## Ionisation energy of films with (11-20) faces: search for a target value

Target: an ionisation energy of 4.770 eV, within 0.050 eV. Candidates: 10 films with (11-20) faces. Method: PBEsol in VASP 6.6.1, one candidate per run.

Values of band gap for each candidate, from earlier calculations, are listed below.

\begin{tabular}{lrrr}
\hline
candidate & crystal structure & film & band gap (eV) \\
\hline
SiSn(11-20) & wurtzite & 8.5 Å, H-capped & 1.470 \\
Sn2PbSe3(11-20) & P-3m1 & 8.5 Å & 0.688 \\
MgZn3O4(11-20) & R3m & 6.4 Å & 1.667 \\
Zn3Hg2SeS4(11-20) & – & 8 Å, Se at the surface & 1.481 \\
CdHg4S5(11-20) & R3m & 8.3 Å & 0.867 \\
MgCdS2(11-20) & R3m & 8.1 Å & 2.391 \\
AlAgS2(11-20) & P3m1 & 5.2 Å & 0.867 \\
Sn2TeS(11-20) & R-3m & 8.5 Å & 0.628 \\
YInTeSe(11-20) & R3m & 6.3 Å & 1.126 \\
Al2In3As3P2(11-20) & R3m & 6.2 Å & 0.474 \\
\hline
\end{tabular}

In earlier results for films with (11-20) faces, band gap and ionisation energy mostly increase together. Candidates are chosen accordingly.

First run: MgCdS2(11-20), with an ionisation energy of 6.300 eV.

Since the value is above the target, YInTeSe(11-20) is chosen next for its smaller band gap of 1.126 eV. It yields 4.392 eV.

From a straight line through the two most recent results, the target lies at a band gap of about 1.377 eV. The next run is therefore SiSn(11-20) (band gap 1.470 eV), giving 4.753 eV.

This meets the target of 4.770 eV, so the search ends with this crystal after three runs.